## Which strain along [100] under uniaxial stress brings GaInP2 (Cm) to the desired volume per atom

The question was at which strain along [100] under uniaxial stress the volume per atom of GaInP2 (Cm) comes to 23.69 Å³, within 0.01 Å³. I answered it by calculations with PET-OMat-S in UPET 0.3.1. Please keep in mind that the runs are restricted to -0.75, 0, +0.75 and +1.5 %.

The first run, at +1.5 %, gave 23.77 Å³. With the result too high, I relied on the fact that stretching a crystal usually gives it more volume. That points towards 0 %, which gave 23.59 Å³. Drawing a straight line through the last two results, one arrives at about +0.83 %. The closest setting available is +0.75 %, and it gave 23.68 Å³. As this is within the tolerance, no further runs were needed. The search took three runs in total.